### Search over share of Si replaced by Ge for a prescribed Debye temperature of Si (diamond)

The aim here is to find the share of Si replaced by Ge for which Si (diamond) has a Debye temperature of 347.70 K, to within 10.00 K. Calculations were carried out with UPET at the PET-OMat-S level. Runs are available at 0, 12.5, 50, 87.5 and 100 % and at no other settings.

A calculation at 100 % gives a value of 329.07 K. An undershoot at the very first run, which used the outermost setting, leaves a single direction open. Moving one step in that direction, to 87.5 %, gives 352.95 K.

With the target of 347.70 K now matched within the tolerance, the search ends after two runs. Exactly 347.70 K would be expected near 90.2 %, as estimated by interpolation between the runs.